Among 9 crystals of space group Amm2, we look for one with a volume per atom of 23.59 Å³, within 0.50 Å³, calculating the volume per atom with PBEsol in VASP for one candidate at a time.

We start from the mean atomic mass, known in advance for all candidates:

| candidate | mean atomic mass (u) |
|---|---|
| Ca4SbPO | 47 |
| Y3Sc3FeSb2 | 78 |
| La2Ni4Si3Ge | 67 |
| ZrTiSe3S | 68 |
| TiNbAl3NiRu4 | 68 |
| In3BSb2As2 | 94 |
| BaCaZrNbO6 | 46 |
| Ag2HgSnTe4 | 131 |
| Fe6CoNi | 57 |

Earlier work on crystals of space group Amm2 shows that their mean atomic mass and volume per atom mostly rise together: a higher mean atomic mass tends to mean a larger volume per atom. This informs our choice.

The search starts with In3BSb2As2, which gives 26.94 Å³. To bring the result down, we pick a crystal with a lower mean atomic mass, namely Y3Sc3FeSb2 (78 u), and obtain 23.46 Å³. This is within the tolerance of the target value, so this crystal is the one we were looking for, found after two runs.